# Screening point defects in crystals that contain silicon for a target maximum gap near the Fermi level

Here we search 10 point defects in crystals that contain silicon for a maximum gap near the Fermi level of 1.363 eV, allowing 0.200 eV either way. Every calculation is a PBE run in GPAW, made for one candidate before moving on. The following table lists the distance to the site's neighbours of the candidates, as found in earlier calculations.

| candidate | crystal structure | defect | mean distance to neighbours (Å) |
|---|---|---|---|
| Si5Ge2Sn | R3m | Sb-doped, cell of 32 atoms | 2.601 |
| Si | diamond | B-doped, cell of 54 atoms | 2.099 |
| Si5Ge7 | P3m1 | B-doped, cell of 36 atoms | 2.156 |
| HfSiO4 | F-43m | In-doped, cell of 24 atoms | 2.010 |
| SiC7 | P-43m | Ge-doped, cell of 32 atoms | 1.945 |
| TiPtSi | half-Heusler | 12.5% Mn | 2.556 |
| TiSiO4 | I-4 | Al-doped, cell of 24 atoms | 1.767 |
| Si7Ge | P-43m | 12.5% Ga | 2.415 |
| SiSnC2 | R3m | In-doped, cell of 28 atoms | 2.255 |
| Si3Sn2C5 | P3m1 | B-doped, cell of 30 atoms | 2.019 |

Earlier results for point defects in crystals that contain silicon show that those with a larger distance to the site's neighbours mostly have a smaller maximum gap near the Fermi level. We use this to guide the choice.

We begin with B-doped Si5Ge7, and its maximum gap near the Fermi level is found to be 0.375 eV.

Since the value is too low, we choose In-doped HfSiO4, with a smaller distance to the site's neighbours of 2.010 Å, and obtain 4.215 eV.

A linear estimate from the last two results points to a distance to the site's neighbours of roughly 2.118 Å. Among those not yet tried, B-doped Si lies nearest with 2.099 Å, and we obtain 0.571 eV.

A straight line through the last two results puts the target at a distance to the site's neighbours of about 2.080 Å. Of the candidates left, B-doped Si3Sn2C5 (2.019 Å) comes nearest, and it gives 1.239 eV.

This is the crystal we were looking for, so the search ends here.